## Finding the biaxial strain in the (0001) plane that gives WSeS (P-6m2) a target band gap

At which biaxial strain in the (0001) plane does the band gap of WSeS (P-6m2) come to 0.936 eV, within 0.020 eV? To answer this, r2SCAN calculations are run in VASP at several settings. Before these calculations, the structures had been relaxed with a different method, PBE+D3(BJ). No run can be made at settings other than -1, 0, +1 and +2 %.

The first run, at +2 %, gives 0.519 eV.

The first run used the setting at one end of the available range, and its result was too low. Only settings on one side of it remain, so the next run uses 0 %, which gives 0.933 eV.

This result is within the tolerance, so the search ends here.